Choice of a crystal among crystals of space group P3m1 by maximum zone-centre phonon frequency without LO shift

Which of 9 crystals of space group P3m1 has a maximum zone-centre phonon frequency without LO shift of 354.2 cm⁻¹, within 20.0 cm⁻¹? The maximum zone-centre phonon frequency without LO shift is calculated with PET-MAD-S 1.6 in UPET 0.3.1, one candidate at a time.

The table gives the bulk modulus of the candidates, known from earlier calculations.

```
candidate   bulk modulus (GPa)
TiAl2Pt                    126
GaCuTeSe                    54
Al6AsP5                     78
InBSbAs                     67
NbWSiC                     241
YScAlN3                    189
CdSnTeSe                    32
Ga5InAs2N4                  80
Ga2InBi2P                   44
```

The search is guided by a trend seen in earlier results for crystals of space group P3m1: where the bulk modulus is higher, the maximum zone-centre phonon frequency without LO shift is mostly higher as well.

For the first candidate, NbWSiC, the maximum zone-centre phonon frequency without LO shift comes out as 650.8 cm⁻¹. To lower the result, a crystal with a lower bulk modulus is taken: TiAl2Pt (126 GPa). Its result is 359.2 cm⁻¹. Its result meets the target of 354.2 cm⁻¹ within the tolerance, and the search among the crystals ends.